We search for the share of Hf replaced by Zr that brings the band gap of HfS2 (CdI2 type) to 1.22 eV within 0.01 eV, using r2SCAN+D3(BJ) in VASP 6.6.1. We can run calculations only at 0, 33.3, 66.7 and 100 %.

The first run, at 0 %, gives 1.36 eV. The search opens at the extreme end of the range, and the result there is too high. That leaves settings on one side only. We run 66.7 % next and obtain 1.22 eV. The result lies within the tolerance, which ends the search after two runs.